# Looking through crystals of space group P6/mmm that contain boron for a given product of resistivity and mean free path

Among 11 crystals of space group P6/mmm that contain boron, one is sought whose product of resistivity and mean free path is 16.36 ×10⁻¹⁶ Ω m² within 0.20 ×10⁻¹⁶ Ω m². Calculations with PBEsol in the unnamed plane-wave code are run on one candidate after another.

Earlier calculations give the volume per atom for each candidate:

```
candidate  volume per atom (Å³)
MgB2                        9.5
VB2                         7.7
MoB2                        8.6
YB2                        11.8
SrB2                       13.5
LaRh3B2                    13.4
NbB2                        9.1
LaAg3B2                    15.5
ScB2                        9.8
LuB2                       10.9
LaIr3B2                    13.6
```

In earlier results for crystals of space group P6/mmm that contain boron, the product of resistivity and mean free path was mostly larger where the volume per atom was larger. This helps decide which candidate to try.

First up is YB2, with a product of resistivity and mean free path of 11.15 ×10⁻¹⁶ Ω m².

The value falls short, so we pick LaIr3B2, with a larger volume per atom of 13.6 Å³. Its result is 16.49 ×10⁻¹⁶ Ω m².

This crystal meets the target, and we stop.